Screening crystals that contain carbon by shear modulus

The task: find one of 12 crystals that contain carbon whose shear modulus is 120.5 GPa, within 4.0 GPa. We calculate candidates one by one with PET-OMat-S in UPET. Earlier calculations give the formation energy of each candidate. The table lists them.

```
candidate           formation energy (eV/atom)
TiNb5CrWC4 (Pm)                        -0.4102
Fe6GeSnC2 (P4/mmm)                      0.0018
ZrV2CN2 (Imm2)                         -1.0055
Ta2NbC3 (P-62c)                        -0.1534
HfNb2CrC4 (R3m)                        -0.4428
CrWMoC2 (R3m)                           0.0266
Ti2Ta2CN (Cmm2)                        -0.8759
PtSnPb4C4 (P3m1)                        1.1109
Ge2SnPb3C2 (P3m1)                       0.9117
Ti3Fe6Sn2C (P-3m1)                      0.0313
Si4GeC (P3m1)                           0.2886
TaCrC2 (P-6)                            0.1215
```

Among crystals that contain carbon, a higher formation energy mostly goes with a lower shear modulus, as earlier results show. This guides our next pick. TaCrC2 goes first. It gives 100.2 GPa. Too low. Ta2NbC3 has a lower formation energy, -0.1534 eV/atom. Its result is 121.4 GPa. This is within the tolerance of the target, and the search stops after two runs.